This search goes through 11 crystals that contain mercury to find one with an elastic constant C11 of 249.5 GPa, within 2.0 GPa. The elastic constant C11 is calculated for one candidate at a time, using PBE in the unnamed plane-wave code.

The table below lists the mean nearest-neighbour distance for each candidate, as found in earlier calculations.

\begin{tabular}{lrr}
\hline
candidate & structure & mean nearest-neighbour distance (Å) \\
\hline
Be3HgO4 & I-42m & 1.77 \\
MnHgS2 & P-4m2 & 2.47 \\
Cs2HgPdI6 & I4/mmm & 3.00 \\
ZnHgO2 & P3m1 & 2.04 \\
Ba2MnHgS4 & P4/mmm & 2.58 \\
Be3HgSeS3 & P3m1 & 2.18 \\
Zn2CdHgS4 & P3m1 & 2.41 \\
Hg3TeS2 & I-4m2 & 2.66 \\
Y3ScHg4 & Im-3m & 3.19 \\
MgHgTeSe & P3m1 & 2.72 \\
Zn3HgSeS3 & P3m1 & 2.40 \\
\hline
\end{tabular}

In earlier results for crystals that contain mercury, the crystals with a lower elastic constant C11 were mostly the ones with a larger mean nearest-neighbour distance, so we use the mean nearest-neighbour distance to guide the search.

Our first calculation is for Ba2MnHgS4. The result is 57.6 GPa. That is too low, so we pick a crystal with a smaller mean nearest-neighbour distance next: Be3HgO4, whose mean nearest-neighbour distance is 1.77 Å. It gives 250.8 GPa. This crystal meets the target of 249.5 GPa within the tolerance, and the search ends.